The question is which share of Al replaced by Sc brings the mean nearest-neighbour distance of AlN (zinc blende) to 1.9947 Å, within 0.0100 Å. Runs with PBEsol in VASP are used to find it. Runs could be carried out at 0, 25, 50, 75 and 100 % and at no other setting.

A first calculation is made at 0 %. It yields 1.8956 Å. The first run was made at an extreme setting. Its result was too low. This left only the settings on one side as candidates. The next choice was 50 %, which gave 1.9672 Å. A linear estimate puts the target at roughly 69 %. The nearest setting, 75 %, gives 1.9972 Å. With this result, the target of 1.9947 Å is met within the tolerance. The search is complete.